## MgCoNi2C (P4/mmm): shear strain between [100] and [001] needed for a given mean nearest-neighbour distance

Looking for the shear strain between [100] and [001] that gives MgCoNi2C (P4/mmm) a mean nearest-neighbour distance of 2.0041 Å (within 0.0008 Å). Using LDA in SIESTA. The available settings are 0, +1.5, +3 and +4.5 %. Nothing in between can be run.

Run 1, at +3 %, gives 2.0020 Å. Value too low so far. Direction unknown, so tried +1.5 %. Got 2.0058 Å. Target 2.0041 Å sits between +1.5 % and +3 %. No available setting in between. Neither result is within the tolerance. Closest: +1.5 %, 2.0058 Å. Straight-line estimate for the target: about +2.2 %.